Runs with PBE in GPAW are used to find the biaxial strain in the (111) plane at which CsKTeCl6 (F-43m) reaches an effective hole mass of 2.62 mₑ. A deviation of up to 0.01 mₑ is accepted. The runs are limited to 0, +1.5, +3 and +4.5 %.

At 0 %, the first run yields 2.40 mₑ. The first run at an extreme setting gave a value that was too low. This leaves settings on one side only. We therefore try +1.5 %. The result is 2.50 mₑ. A linear estimate from the last two runs points to about +3.3 %. We run at +3 %, the closest setting available. The result is 2.57 mₑ. A straight line through the last two runs reaches the target at about +4.1 %. The nearest available setting is +4.5 %. It gives 2.62 mₑ. This is close enough to the target of 2.62 mₑ. The search is complete.

The runs appear below in the order in which they were carried out.

<table>
<tr><th>strain (%)</th><th>hole mass (mₑ)</th></tr>
<tr><td>0</td><td>2.40</td></tr>
<tr><td>1.5</td><td>2.50</td></tr>
<tr><td>3</td><td>2.57</td></tr>
<tr><td>4.5</td><td>2.62</td></tr>
</table>